Target: a volume per atom of 25.361 Å³ for CaMgCl4 (C2/m), within 0.020 Å³. The setting varied is strain along [010] under uniaxial stress, and each run uses PBE+D3 in CP2K. Runs can be performed only at -1, 0, +1 and +2 %.

The first run, at 0 %, gives 25.258 Å³. +2 % is chosen next because the value is too low and stretching a crystal usually gives it more volume. It gives 25.453 Å³. The straight line through the two most recent runs meets the target at about +1.1 %. At +1 %, the nearest setting, the result is 25.355 Å³. This is within the tolerance, so the search ends.